We want the strain along [0001] under uniaxial stress at which Al2Cu2Au3Pd2 (P3m1) has a density of 12.31 g/cm³, give or take 0.01 g/cm³. The runs below use PBEsol in VASP. You can't pick an arbitrary value here. Runs are possible only at -0.75, 0, +0.75 and +1.5 %.

At 0 % the result is 12.38 g/cm³. The value so far is too high. Since stretching a crystal usually lowers its density, the next setting to try is +0.75 %, and that gives 12.35 g/cm³. A linear estimate from the last two runs says about +1.75 %. So the next run is at +1.5 %, the nearest available, giving 12.31 g/cm³. The result is within the tolerance around the target, which ends the search after three runs.